### Search among films that contain chlorine by electron affinity

Sought is the one among 8 films that contain chlorine whose electron affinity equals 5.338 eV within 0.200 eV. Each candidate is calculated in turn with HSE06 using VASP 6.6.1. Geometries come from an earlier relaxation with LDA.

Listed below is the band gap for each candidate, as found in earlier calculations.

```
candidate,crystal structure,film,band gap (eV)
Os2P2NCl(010),Pc,5.6 Å,0.8
CsCuGeCl6(111),–,"11 Å, Cu at the surface",1.2
K2BrCl(11-20),R-3m,8.8 Å,5.3
Cs2GeCl6(111),–,"11 Å, Cs at the surface",3.7
CsAgGeCl6(111),–,"11 Å, Ag at the surface",2.8
CsLiGeCl6(111),–,"11 Å, Li at the surface",3.3
Li5Br2Cl3(11-20),R-3m,3.6 Å,5.9
BaBiClO2(100),Cmcm,11.6 Å,3.1
```

Guiding the choice is a trend seen in earlier results for films that contain chlorine: a larger band gap mostly goes with a smaller electron affinity.

For CsCuGeCl6(111), the first candidate, the result is 6.277 eV. With the value above the target, CsAgGeCl6(111) is tried next for its larger band gap of 2.8 eV. The result is 5.298 eV. This is the crystal that was looked for, and the search ends here.